For HfNi2Si2 (I4/mmm), we seek the biaxial strain in the (001) plane that brings the mean nearest-neighbour distance to 2.384 Å, allowing a deviation of 0.001 Å. The values come from unnamed-code calculations with r2SCAN. Calculations are available at -1, 0, +1 and +2 % and at no other settings.

A first calculation is made at 0 % and returns 2.371 Å. With the current result too low, the next step follows from the fact that stretching a crystal usually moves its atoms apart. That step is +2 %, and its value is 2.384 Å. The target of 2.384 Å is thereby met within the tolerance, after two runs in all.